### Screening crystals that contain oxygen for a target band gap

The question here is which of 10 crystals that contain oxygen has a band gap of 6.305 eV, within 0.100 eV, where the band gap is calculated with PBE0 in VASP one candidate at a time. Structure relaxation was done separately with PBE before the calculations shown here.

Each candidate's mean atomic mass is known in advance, as shown in the following table.

```
candidate               mean atomic mass (u)
LuIn3O6 (R3)                              62
Ba4ZrHfSn2O12 (I4/mmm)                    62
Si3GeO8 (C2/m)                            24
BaTi2PbO6 (I4mm)                          54
YAlO3 (I4/mcm)                            33
La3Si2N3O4 (Immm)                         48
Ba4TiSn3O12 (Im-3m)                       57
HfSiO4 (C2)                               45
Mg3P2O8 (P2_1/c)                          20
MgTi2CdO6 (R3)                            33
```

For crystals that contain oxygen, earlier results suggest that the mean atomic mass and the band gap mostly move in opposite directions, so those with a higher mean atomic mass tend to have a smaller band gap. This guides the choice. A first calculation for Ba4ZrHfSn2O12 gives a band gap of 4.169 eV. Below target. The next choice is YAlO3, with a lower mean atomic mass of 33 u. Its result is 6.046 eV. Below target. A candidate with a lower mean atomic mass is taken: Si3GeO8, mean atomic mass = 24 u, giving 6.335 eV. This is the crystal we were looking for, so the search ends here, after three runs.